## Matching a desired ionisation energy within sheets that contain tungsten

This study searches 13 sheets that contain tungsten for an ionisation energy of 5.20 eV within 0.04 eV. Each candidate is evaluated in turn with PBE as implemented in CP2K 2026.2. The table below gives the mean nearest-neighbour distance of each candidate, taken from previous calculations.

| candidate | mean nearest-neighbour distance (Å) |
|---|---|
| Cu2WS4 | 2.271 |
| W2SeS3 | 2.436 |
| WTeSe | 2.635 |
| WMoSeS3 | 2.435 |
| WSeS | 2.464 |
| WMo3Se2S6 | 2.436 |
| NbReW2S8 | 2.410 |
| W3Te2Se4 | 2.598 |
| WMoSe2S2 | 2.461 |
| W3MoSe2S6 | 2.434 |
| W3Te2S4 | 2.491 |
| WMoO4 | 2.030 |
| W2Se3S | 2.482 |

In the case of sheets that contain tungsten, earlier work shows that a larger mean nearest-neighbour distance is largely associated with a lower ionisation energy, and the search is steered accordingly.

For the first candidate, WTeSe, the calculated ionisation energy is 4.72 eV.

Since the result lies below the target, the next candidate should have a smaller mean nearest-neighbour distance. The choice is W3Te2S4 (2.491 Å), giving 5.00 eV.

Joining the two most recent results with a straight line indicates a mean nearest-neighbour distance of roughly 2.388 Å. NbReW2S8, at 2.410 Å, is the closest remaining choice and returns 5.71 eV.

A linear estimate based on the two latest results gives a mean nearest-neighbour distance of about 2.468 Å. The closest remaining crystal, WSeS (2.464 Å), yields 5.33 eV.

The last two results, joined by a straight line, point to a mean nearest-neighbour distance of about 2.482 Å. Among the candidates left, W2Se3S is nearest, with 2.482 Å, and gives 5.18 eV.

The result agrees with 5.20 eV within the tolerance, so this crystal is the one sought.